The goal is to find which of 10 crystals that contain lead has a longitudinal speed of sound of 5.078 km/s, within 0.090 km/s. The longitudinal speed of sound is calculated with PET-MAD-S 1.6 in UPET, one candidate at a time. The table below lists the volume per atom of each candidate. These values come from earlier calculations.

```
candidate,structure,volume per atom (Å³)
TaSi2Ge2PbC2,P2,18.081
Si8Ge6SnPb5,Pm,26.733
SiSn2Pb5,P3m1,37.144
RbPbI3,cubic perovskite,50.548
Cs2CdPbCl6,Fm-3m,32.564
SnPbF4,P4/mmm,16.849
Si7Pb9,Cm,31.406
VInPb2O6,P4/mmm,13.028
SnPb3,P-4m2,39.754
BaCa7Pb16,Pm,31.667
```

Earlier results for crystals that contain lead show a trend. Those with a larger volume per atom mostly have a lower longitudinal speed of sound. We use this to guide the choice. For the first run, I chose Si8Ge6SnPb5. Its calculated longitudinal speed of sound is 4.129 km/s. This result is too low. So the next candidate should have a smaller volume per atom. I chose SnPbF4, with a volume per atom of 16.849 Å³. It gives 4.012 km/s. The rule of thumb did not work for SnPbF4. Its result moved away from the target. Clearly, the volume per atom is not the only factor. The search goes on. Since the value is too low, the search moves to a smaller volume per atom. The next candidate is VInPb2O6, with 13.028 Å³. It gives 5.042 km/s. This crystal meets the target. No further candidates need to be checked.